Which of 11 crystals of space group P4/mmm has a net spin moment per atom of 1.73 μB, to within 0.08 μB? The net spin moment per atom is calculated for one candidate at a time, with WC in FLEUR MaX-R8.1. The geometries come from an earlier relaxation with r2SCAN.

Earlier calculations give the density of states near the Fermi level of each candidate, as listed in the table below.

```
candidate  DOS within 0.2 eV of the Fermi level (states/eV per atom)
Mn4In5Ni                                                         0.7
Ba2TiRuO6                                                        0.4
MnAl2                                                            0.5
Fe3Co2Ni                                                         1.1
Mn5Al4Ga                                                         1.1
Mn2CoNi                                                          0.8
Mn2CoPt                                                          0.5
MnGa2                                                            0.4
Sr2ZrRuO6                                                        0.3
MnIn2                                                            0.8
Mn2FeCo                                                          1.0
```

For crystals of space group P4/mmm, previous calculations suggest that the density of states near the Fermi level and the net spin moment per atom tend to rise together. We choose the next candidate on that basis. The first candidate is Ba2TiRuO6, whose net spin moment per atom comes out at 0.08 μB. Since the value is too low, we try Mn2FeCo, whose density of states near the Fermi level is higher at 1.0 states/eV per atom. The result is 1.77 μB. The target of 1.73 μB is met within the tolerance, so this is the crystal we wanted.